The question now is at which biaxial strain in the (0001) plane the density of LaAgO2 (P-6m2) reaches 6.97 g/cm³, to within 0.02 g/cm³. I answer it with PBEsol calculations in SIESTA 5.4.2. I can only run the calculation at -4.5, -3, -1.5 and 0 %, so I will restrict the search to these settings.

My first calculation is at 0 %. It gives 6.55 g/cm³. The current result is too low. I use the fact that stretching a crystal usually lowers its density, so −3 % is the natural next step. It gives 6.83 g/cm³. A straight line through the last two runs reaches the target at about −4.5 %. The nearest setting available is −4.5 %, which gives 6.98 g/cm³. That is within the tolerance, so I stop here.